The task was to determine at which share of N replaced by C TiNbN2 (P4/mmm) has a lattice parameter c of 4.31 Å to within 0.01 Å. I answered it with PBEsol runs in GPAW 26.7.0. Calculations can be carried out at 0, 25, 50, 75 and 100 % and at no other setting.

I started at 100 % and obtained 4.37 Å. I started at the end of the available range and got a value that was too high. That leaves only the settings on one side, and I continued with 50 %, which gave 4.35 Å.

The direction was right, the step too small. At 25 % I obtained 4.34 Å. The last step went the right way but not far enough, so I ran 0 % next. It gave 4.29 Å. I found no setting that gives 4.31 Å within the tolerance. The settings 0 % and 25 % are adjacent, and their results lie on either side of the target without reaching it. Of the two, 0 % comes closest with 4.29 Å. Interpolating linearly, the target would be reached at about 10 %.